Among 10 crystals that contain sulfur, I want one whose transverse speed of sound is 4.6 km/s, within 0.1 km/s. I run MACE-MPA-0 in MACE 0.3.16, one candidate after another. From previous calculations, the candidates have the following volumes per atom:

```
candidate	structure	volume per atom (Å³)
Mg4Ta2S9	P-3c1	20.4
AlIn3S6	R3	21.3
MgHgS2	R3m	25.1
CdS	rock salt	20.9
HfP2S6	Fdd2	28.5
Al2CS	P3m1	15.7
MgZn4S3O2	Imm2	16.9
Cu3BiS4	P-43m	20.5
Mn2Cu4PtSnS8	Amm2	19.6
Pb4Se3S	Pm-3m	29.5
```

Earlier results for crystals that contain sulfur show that those with a larger volume per atom mostly have a lower transverse speed of sound. I use this to choose candidates. I start with AlIn3S6. Its transverse speed of sound comes out at 2.4 km/s. That is below the target. Next is Al2CS, with a smaller volume per atom of 15.7 Å³. Result: 4.6 km/s. This crystal fits, which ends the search.